### Finding the biaxial strain in the (001) plane that brings ScGaIn2N4 (Cm) to a chosen volume per atom

To find where the volume per atom of ScGaIn2N4 (Cm) comes to 14.37 Å³, within 0.01 Å³, we vary the biaxial strain in the (001) plane and calculate each setting with SevenNet-0 in SevenNet. Only the settings -1.5, -1, -0.5 and 0 % are available for calculation.

The first run, at 0 %, gives 14.59 Å³. So far the result is too high, and physics points the way: stretching a crystal usually gives it more volume. The search therefore tries -0.5 % and obtains 14.52 Å³. Drawing a straight line through the two latest points puts the target near -1.57 %. At -1.5 %, the nearest setting we can use, the value is 14.37 Å³. The value falls inside the tolerance around the target, which ends the search after three runs.